Which of these 13 films with (001) faces that contain copper has a work function of 4.72 eV, within 0.04 eV? We find out by calculating work function for one candidate after another with PBEsol in the unnamed code.

Earlier calculations give us the mean nearest-neighbour distance for each candidate, listed here:

| candidate | crystal structure | film | mean nearest-neighbour distance (Å) |
|---|---|---|---|
| TiCu6Sn(001) | – | 10 Å, Ti at the surface | 2.521 |
| CuAgSn(001) | I4/mmm | 19.9 Å | 2.667 |
| Ca2Mg3Cu20P10(001) | – | 9 Å, Ca at the surface | 2.315 |
| MgCu4P2(001) | – | 9 Å, Mg at the surface | 2.308 |
| FeNi2Cu(001) | – | 9 Å, Cu at the surface | 2.447 |
| Cu3Sn(001) | Pmmn | 14.3 Å | 2.579 |
| Ni4Cu2Pt3(001) | – | 12 Å, Cu at the surface | 2.532 |
| Mg3Cd2Cu20P10(001) | – | 9 Å, Cd at the surface | 2.300 |
| Cu4Pt(001) | Immm | 19.5 Å | 2.503 |
| CoCu3(001) | Cmcm | 7.0 Å | 2.398 |
| CuWO4(001) | P2/c | 7.5 Å | 1.815 |
| Hf2Cu(001) | I4/mmm | 5.5 Å | 2.712 |
| TiAlCo4Cu2(001) | – | 8 Å, Ti at the surface | 2.388 |

Looking at earlier results for films with (001) faces that contain copper, we see that a larger mean nearest-neighbour distance usually comes with a smaller work function. That tells us where to look. Our first calculation is for TiAlCo4Cu2(001), and it gives 4.62 eV. Too low. Next is Ca2Mg3Cu20P10(001), whose mean nearest-neighbour distance is smaller at 2.315 Å, and it gives 4.22 eV. So Ca2Mg3Cu20P10(001) took us further from the target, even though mean nearest-neighbour distance said otherwise. Mean nearest-neighbour distance is only a rough guide, and the search continues. Since the result is below the target, we pick Mg3Cd2Cu20P10(001) with its smaller mean nearest-neighbour distance of 2.300 Å. That gives 4.76 eV. That matches the target of 4.72 eV within the tolerance, so this crystal is the one we wanted.